### Searching among crystals that contain zirconium for a target volume per atom

This search goes through 9 crystals that contain zirconium looking for a volume per atom of 25.490 Å³ (tolerance 0.200 Å³). Each candidate is calculated on its own, using rev-vdW-DF2 in VASP.

Known mean atomic mass values for the candidates:

| candidate | mean atomic mass (u) |
|---|---|
| Zr3Se2S4 (P3m1) | 62.2 |
| SrZrAg2Sn2 (R3m) | 105.3 |
| ZrMoCl4 (P2/m) | 54.8 |
| ZrSeS (P3m1) | 67.4 |
| ZrPtS4 (P2/m) | 69.1 |
| ZrMo3S8 (Imm2) | 53.0 |
| Zr4Te6SeS (Pm) | 103.5 |
| ZrSn4Se2S8 (P3m1) | 65.4 |
| ZrTaTe2Se2 (P-6m2) | 114.2 |

The choice is guided by earlier results for crystals that contain zirconium, where a higher mean atomic mass mostly came with a larger volume per atom.

1. Run 1 is ZrSeS, and the volume per atom comes out as 23.772 Å³.
2. Below target. Next is ZrPtS4, with a higher mean atomic mass (69.1 u). Result: 20.332 Å³.
3. That went the wrong way for ZrPtS4. Mean atomic mass clearly isn't the whole story, but the search goes on. As the value is below the target, SrZrAg2Sn2 is tried next, having a higher mean atomic mass (105.3 u). It yields 25.560 Å³.

This is the crystal we were looking for, found after three runs.